Target: a density of 7.84 g/cm³ (tolerance 0.02 g/cm³) for Al3NiW (I4mm), to be reached by adjusting the pressure. Method SevenNet-l3i5, code SevenNet 0.13.0. Only the settings 0, 2.5, 5, 7.5 and 10 GPa are available for runs.

A first calculation at 7.5 GPa yields 8.07 g/cm³. The current value is too high. Since pressure raises the density, the next run uses 2.5 GPa, which gives 7.84 g/cm³. This matches the target within tolerance. Two runs in total.